The question is which of 15 crystals with the Heusler structure has a lattice parameter a of 5.9811 Å, within 0.0400 Å. It is answered by calculating the lattice parameter a of the candidates one by one, with PBEsol in Quantum ESPRESSO.

Each candidate has a known mean atomic mass, and these values are listed in the following table.

| candidate | mean atomic mass (u) |
|---|---|
| TiInNi2 | 70.02 |
| ScGaNi2 | 58.02 |
| NbRuMo2 | 96.47 |
| MgZn2Ag | 65.73 |
| LiAlAg2 | 62.42 |
| MnGaNi2 | 60.51 |
| TiNi2Sb | 71.75 |
| TiTaCu2 | 88.98 |
| LiPd2Si | 61.97 |
| MgSc2Tl | 79.65 |
| Al2NiRh | 53.89 |
| MnGaCo2 | 60.63 |
| Sc2ZnCd | 66.93 |
| HfInPd2 | 126.54 |
| CuAgPd2 | 96.06 |

For crystals with the Heusler structure, the mean atomic mass and the lattice parameter a have mostly risen together in earlier results: a higher mean atomic mass went with a larger lattice parameter a. The next candidate is chosen on this basis.

The search is started with NbRuMo2. Its lattice parameter a comes out as 6.2546 Å. A lower mean atomic mass should bring the value down, so MgSc2Tl is chosen, with 79.65 u. Its result is 7.0506 Å. The rule of thumb does not hold for MgSc2Tl: its result has moved away from the target. Other factors besides mean atomic mass must play a part, and the search is continued. A lower mean atomic mass should bring the value down, so Al2NiRh is chosen, with 53.89 u. Its result is 5.8590 Å. By a linear estimate through the last two points, a mean atomic mass of about 56.53 u would be needed. Of the candidates not yet calculated, ScGaNi2 comes nearest, at 58.02 u, and its result is 5.9554 Å. This crystal is therefore the one that was looked for, and the search is complete.